We are looking for a shear modulus of 24.1 GPa, within 1.0 GPa, among 11 crystals that contain lead. The shear modulus is calculated for one crystal at a time, with MACE-MPA-0 in MACE.

From earlier calculations we already know the mean nearest-neighbour distance of every candidate:

| candidate | mean nearest-neighbour distance (Å) |
|---|---|
| CsPbCl3 (cubic perovskite) | 3.11 |
| GeSnPb3C3 (Pmm2) | 2.33 |
| CdPbSeS (R3m) | 2.86 |
| WPbO5 (Pm) | 1.95 |
| Pb4Se3S (Pm-3m) | 3.09 |
| CaCu2PbSe4 (I-4) | 2.53 |
| ZnSnPb2Te4 (P2/m) | 3.09 |
| GeSn2Pb2 (R3m) | 2.79 |
| Si4Ge3SnPb3C5 (Pm) | 2.10 |
| Si4Ge3Pb4C5 (Pm) | 2.11 |
| Pb5SeS4 (C2/m) | 3.01 |

This trend holds for crystals that contain lead in earlier results: a larger mean nearest-neighbour distance mostly comes with a lower shear modulus. It helps us decide which candidate to try. Starting with Si4Ge3SnPb3C5, we get 27.0 GPa. Too high a result points to a larger mean nearest-neighbour distance, and Si4Ge3Pb4C5, at 2.11 Å, is calculated next, yielding 23.7 GPa. That matches the target of 24.1 GPa, so the search ends with this crystal.